**Screening crystals that contain magnesium for a target minimum direct gap**

We have 12 crystals that contain magnesium and want the one whose minimum direct gap is 2.33 eV, give or take 0.10 eV. Each candidate is calculated separately with r2SCAN in VASP.

The volume per atom of every candidate is available from previous calculations, listed below.

| candidate | volume per atom (Å³) |
|---|---|
| MgScSe2I (I-4m2) | 29.7 |
| MgO (zinc blende) | 11.8 |
| Mg6TeSO12 (R-3) | 10.3 |
| Mg2Zn3CdO6 (Cm) | 12.5 |
| MgSc4ZnO8 (F-43m) | 12.0 |
| Mg2Sb2O7 (C2/m) | 13.6 |
| Mg3Se2S (P3m1) | 24.9 |
| MgHgO2 (R-3m) | 13.4 |
| Mg3ZnTe4 (Cmmm) | 26.0 |
| MgCdTe2 (R3m) | 34.5 |
| Mg5SeS4 (Cm) | 23.3 |
| MgSc2O4 (R3m) | 12.2 |

A rule of thumb from earlier work on crystals that contain magnesium: where the volume per atom is larger, the minimum direct gap is mostly smaller. This guides the choice here. I started with Mg3Se2S, which gives 3.37 eV. That is too high, so the next candidate should have a larger volume per atom: MgCdTe2, with 34.5 Å³. It gives 1.83 eV. Fitting a straight line to the last two results gives a volume per atom of about 31.4 Å³. The remaining candidate closest to that is MgScSe2I (29.7 Å³), and it comes out at 2.31 eV. So this crystal is the one, found after three runs.